Out of 14 crystals that contain magnesium, we want the one with a band gap of 1.1 eV, within 0.1 eV. Candidates are calculated in turn with revPBE+D3(BJ), using Quantum ESPRESSO. The atoms sit where a prior PBE relaxation put them.

For all candidates the mean atomic mass is known in advance:

```
candidate,mean atomic mass (u)
MgZnO2 (Cmmm),30.42
Ca3MgF8 (Cmmm),24.71
MgIn2O4 (spinel),45.42
MgTe2 (Pa-3),93.17
MgAgSb (P4/nmm),84.64
Mg2SeS (P3m1),39.91
KMgSb (P4/nmm),61.72
MgSiN2 (Pna2_1),20.10
Mg6Te5Se (P3m1),71.90
MgGeO3 (R-3),28.99
MgZnTe2 (Cmmm),86.22
MgIn4CdO8 (F-43m),51.71
K2MgPbO4 (F-43m),46.71
Mg2Zn2HgTe5 (R3m),101.80
```

For crystals that contain magnesium, earlier results point to a pattern: when the mean atomic mass is higher, the band gap is mostly smaller. We choose candidates with that in mind.

We start with MgSiN2: 4.1 eV.

Above the target, so a higher mean atomic mass is next: Mg6Te5Se with 71.90 u. Result: 2.2 eV.

Since that is too high, we choose MgZnTe2, with a higher mean atomic mass of 86.22 u, and obtain 1.7 eV.

Too high. We move to a higher mean atomic mass and take MgTe2, with 93.17 u, which gives 1.1 eV.

The search stops with this crystal, since it is the one we were looking for.